At which biaxial strain in the (001) plane does the maximum zone-centre phonon frequency without LO shift of SiO2 (rutile) reach 855.40 cm⁻¹, within 6.00 cm⁻¹? Calculations with PBE in VASP 6.6.1 answer this. Calculations are available only at the following settings: -3, -1.5, 0, +1.5 and +3 %.

At 0 %, the result is 905.27 cm⁻¹. The result exceeds the target. A second run at +3 %, needed to find the direction, yields 856.13 cm⁻¹. With this value inside the tolerance, no further runs are needed.